This entry determines, by calculations with DD-RSH-CAM in VASP, the biaxial strain in the (110) plane that brings the minimum direct gap of GaN (rock salt) to 4.07 eV within 0.03 eV. Before these calculations, the structures were relaxed with HSE06. Calculations are available at the following settings only: -1.5, -0.75, 0, +0.75 and +1.5 %.

Starting at −0.75 %, one obtains 4.41 eV. The result lies above the target. To learn which way to go, a second calculation is made at +0.75 %, giving 4.07 eV. That result lies within the tolerance, and the search is complete.